Locating a wanted maximum zone-centre phonon frequency without LO shift among crystals that contain iron

The task is to find which of 9 crystals that contain iron has a maximum zone-centre phonon frequency without LO shift of 567.2 cm⁻¹, to within 10.0 cm⁻¹. Calculations with PET-OMat-S in UPET give the maximum zone-centre phonon frequency without LO shift of one candidate at a time. The table below lists the mean atomic mass of each candidate, which is already known.

| candidate | mean atomic mass (u) |
|---|---|
| Mn3Ga2Fe3 (C2/m) | 58.97 |
| MnFeNi5Pd (P4/mmm) | 63.83 |
| FeCoPd2 (F-43m) | 81.90 |
| FeMoAs2 (Pmn2_1) | 75.41 |
| Fe2PI (P-6m2) | 67.39 |
| MnFe2Ni3 (P4/mmm) | 57.12 |
| Fe3PdIr3 (R3) | 121.52 |
| FeCuAuPt (Pmm2) | 127.86 |
| LaSc2FeO6 (R3) | 38.07 |

For crystals that contain iron, earlier results link a higher mean atomic mass to a lower maximum zone-centre phonon frequency without LO shift in most cases, and the search relies on this link.

A calculation for FeCoPd2, the first candidate, yields 205.9 cm⁻¹. Too low, so we pick a crystal with a lower mean atomic mass. The choice is LaSc2FeO6, at 38.07 u, which gives 637.9 cm⁻¹. That is too high, so the next candidate has a higher mean atomic mass: MnFe2Ni3, at 57.12 u. It gives 276.7 cm⁻¹. No untried candidate has a mean atomic mass between 38.07 u and 57.12 u, the range in which the results so far and the guiding rule place the wanted crystal. The search therefore ends here, after three runs. It comes closest to the target of 567.2 cm⁻¹ with LaSc2FeO6, at 637.9 cm⁻¹.